# Determination of the share of Si replaced by Sb at which SiSn (Pmma) attains a target lattice parameter b

To locate the share of Si replaced by Sb giving a lattice parameter b of 4.2675 Å (within 0.0007 Å) for SiSn (Pmma), a series of r2SCAN calculations was run in VASP 6.6.1. The grid of settings comprised 0, 6.25, 12.5 and 25 % only.

Starting at 12.5 %, we obtained 4.2828 Å.

As the first result lay above the target and its dependence on the setting was not yet known, the next run was made at 0 %. This gave 4.2671 Å.

The result met the target of 4.2675 Å within the tolerance, so no further runs were made.

Between the runs, interpolation gave about 0.32 % as the setting for exactly 4.2675 Å.